Locating a crystal of a given volume per atom among crystals that contain magnesium

Which of 8 crystals that contain magnesium reaches a volume per atom of 35.5 Å³ within 0.6 Å³? We answer this by calculating each candidate in turn with PBE in VASP. Each candidate comes with a known mean atomic mass, listed below.

| candidate | structure | mean atomic mass (u) |
|---|---|---|
| MgZn5O6 | P4/mmm | 37.27 |
| MgAl2Cl2 | P-3m1 | 29.83 |
| Mg2Ti2O3 | C2 | 27.48 |
| Mg2ZnS3 | R-3m | 35.03 |
| MgS | CsCl type | 28.18 |
| MgCd3Te4 | C2 | 108.99 |
| Mg3TiN3 | P6_3/m | 23.26 |
| Mg2ZnTe3 | I4/mmm | 82.80 |

Earlier work on crystals that contain magnesium shows the volume per atom mostly rising together with the mean atomic mass, so candidates with a higher mean atomic mass are expected to have a larger volume per atom.

The first candidate is MgZn5O6, and its volume per atom comes out as 10.1 Å³. Too low. The next candidate, MgCd3Te4, has a higher mean atomic mass (108.99 u) and yields 35.9 Å³. The search therefore ends with this crystal after two runs.